Calculations with PBEsol in the unnamed plane-wave code serve to locate the biaxial strain in the (0001) plane at which Co2Ni2Cu (R-3m) reaches a strain normal to the plane of -0.86 %, within 0.20 %. Only the settings -3, -1.5, +1.5 and +3 % were available for the runs.

With the setting at -3 %, the first result is 1.74 %.

With the value too high, the choice of the next setting follows from the fact that a crystal that is stretched in a plane usually gets thinner across it. It is +1.5 %, with a result of -0.85 %.

This meets the target of -0.86 %: at +1.5 %, the value is -0.85 %, after two runs.